**Search for a target elastic constant C33 among crystals that contain strontium**

For 11 crystals that contain strontium, the question is which one reaches an elastic constant C33 of 111.31 GPa within 9.00 GPa. One candidate after another is calculated with MACE-MPA-0, using MACE.

The following table lists the formation energy of each candidate, known from earlier calculations.

| candidate | structure | formation energy (eV/atom) |
|---|---|---|
| SrGe4 | I4/mmm | -0.211 |
| Sr2Li2Mg2O5 | P-3m1 | -2.456 |
| SrMgS2 | R-3m | -1.723 |
| Sr3CaPtO6 | R-3c | -2.461 |
| Sr2TaAlO6 | P4/mmm | -3.174 |
| SrTiAl2O6 | P-3m1 | -2.917 |
| Sr2RuSnO6 | P4/mmm | -2.094 |
| Sr3SO2 | P-3m1 | -2.518 |
| SrZrNi2Sb2 | R3m | -0.675 |
| K5Sr2P3 | Fmmm | -0.489 |
| Sr2ZrSnO6 | P4/mmm | -2.846 |

Among crystals that contain strontium, a higher formation energy has mostly gone with a lower elastic constant C33 in earlier results. The choice of candidate follows this.

The search starts with K5Sr2P3, whose elastic constant C33 is found to be 33.44 GPa. This is too low, so a crystal with a lower formation energy comes next: SrMgS2, whose formation energy is -1.723 eV/atom. It gives 108.99 GPa. In total two runs were needed to find the crystal that was looked for.